Which of the silver-doped crystals has the wanted substitution energy

The task: among 8 silver-doped crystals, find one with a substitution energy of 5.9 eV, give or take 0.2 eV. Each candidate is calculated separately with r2SCAN, using the unnamed plane-wave code.

The table below lists the distance to the site's neighbours of each candidate, known from earlier calculations.

| candidate | crystal structure | defect | mean distance to neighbours (Å) |
|---|---|---|---|
| Ti4O5 | I4/m | Ag-doped, cell of 36 atoms | 2.2947 |
| MgZnTe2 | R3m | Ag-doped, cell of 32 atoms | 2.7743 |
| Mg2GeO4 | spinel | Ag-doped, cell of 56 atoms | 2.2293 |
| CdGeAs2 | I-42d | Ag-doped, cell of 40 atoms | 2.5652 |
| AlCuSiSe4 | Ama2 | Ag-doped, cell of 42 atoms | 2.5913 |
| ZrWMo2Si4 | Pmm2 | Ag-doped, cell of 32 atoms | 2.5827 |
| Li7Mg | P-6m2 | Ag-doped, cell of 48 atoms | 2.9488 |
| MgZnSe2 | R3m | Ag-doped, cell of 28 atoms | 2.6329 |

For silver-doped crystals, earlier results show the distance to the site's neighbours and the substitution energy mostly moving in opposite directions, so a larger distance to the site's neighbours suggests a lower substitution energy. That guides our choice.

Our first calculation is for Ag-doped Li7Mg, and it gives a substitution energy of -0.2 eV. Since the result is too low, Ag-doped Ti4O5 comes next. Its distance to the site's neighbours of 2.2947 Å is smaller. The calculation gives 4.5 eV. Being below the target, the result points to a smaller distance to the site's neighbours. For Ag-doped Mg2GeO4 (distance to the site's neighbours 2.2293 Å), the calculation gave 7.2 eV. The search ends without finding a suitable crystal. By our rule and the values computed so far, the distance to the site's neighbours should lie between 2.2293 Å and 2.2947 Å, yet none of the remaining candidates falls there. The closest result was for Ag-doped Mg2GeO4, which gave 7.2 eV.